The target is a change in volume per atom of 1.62 %, within 0.10 %, and the candidates are 10 point defects in crystals that contain hafnium. Calculations with PBE+D3(BJ) in VASP are run for one of them at a time.

Before choosing, we list the distance to the site's neighbours of each candidate, which earlier calculations have already provided.

| candidate | crystal structure | defect | mean distance to neighbours (Å) |
|---|---|---|---|
| Hf4Se7S | Cm | Bi-doped, cell of 24 atoms | 3.05 |
| HfTiSe4 | P-3m1 | V-doped, cell of 24 atoms | 2.54 |
| ZrHf2Se2S4 | C2/m | 16.7% As | 2.67 |
| HfSn3Se8 | P2/m | S-doped, cell of 24 atoms | 2.61 |
| Hf2SeS3 | P3m1 | Sc-doped, −1.5% biaxial strain in the (0001) plane, cell of 24 atoms | 2.55 |
| Hf2Sn2Se5S3 | Pm | Te-doped, cell of 24 atoms | 2.90 |
| ZrHf3Se5S3 | P3m1 | Bi-doped, cell of 36 atoms | 2.81 |
| HfTiSn2S8 | Cm | Bi-doped, cell of 24 atoms | 2.68 |
| HfSn3Se6S2 | P3m1 | P-doped, cell of 36 atoms | 2.57 |
| ZrHf2Se3S3 | P3m1 | Y-doped, cell of 36 atoms | 2.72 |

Earlier results for point defects in crystals that contain hafnium show that those with a larger distance to the site's neighbours mostly have a larger change in volume per atom, and this guides the choice.

For P-doped HfSn3Se6S2, the first candidate, the change in volume per atom is -1.85 %.

Too low. The next candidate, Te-doped Hf2Sn2Se5S3, has a larger distance to the site's neighbours of 2.90 Å and gives 1.64 %.

So this is the crystal in question, and no further candidates need to be checked.